Given 15 crystals of space group R-3m, we look for one whose formation energy equals -1.0686 eV/atom within 0.1000 eV/atom, calculating candidates one by one with r2SCAN+D3(BJ) in the unnamed code. The volume per atom of each candidate is known from earlier calculations and is listed below.

```
candidate   volume per atom (Å³)
MgSc2Se4                  27.235
TiSe2                     22.486
Bi2TeSe2                  30.842
ScZn2Ga3O8                10.614
MgAl2Se4                  23.836
Sn6BiAs3                  31.704
Sb2TeSe2                  28.820
CdCN2                     13.058
Al4GaN5                    8.369
La2SeCl2F2                22.594
Bi8Se9                    29.767
Sn6As3P                   29.564
Mg3Zn2O5                   9.339
SnSb2O4                   15.708
CuScO2                    12.569
```

Among crystals of space group R-3m, a larger volume per atom mostly goes with a higher formation energy, according to earlier results. The search uses this rule. The first run concerns Sn6As3P and gives 0.2854 eV/atom. The result exceeds the target. We therefore choose TiSe2, whose volume per atom is smaller (22.486 Å³), and obtain -1.2919 eV/atom. Linear estimate from the last two points: a volume per atom of about 23.488 Å³. The closest remaining candidate is MgAl2Se4, at 23.836 Å³, which gives -1.1338 eV/atom. Since this agrees with the target -1.0686 eV/atom, the crystal sought has been found.